Aim: the strain along [0001] under uniaxial stress that brings the mean nearest-neighbour distance of InP (wurtzite) to 2.6211 Å, within 0.0006 Å. Method: revPBE in SIESTA. The set of settings I can compute is fixed to 0, +1.5, +3 and +4.5 %, and no other setting can be checked.

I start at 0 %. The result is 2.6090 Å. The last run left the value too low. Given that stretching a crystal usually moves its atoms apart, the next setting should be +3 %. With it I get 2.6171 Å. From a straight line through the last two results, I expect the target near +4.5 %. At +4.5 %, the nearest setting I can use, the result is 2.6210 Å. This is close enough to 2.6211 Å, so no further run is needed.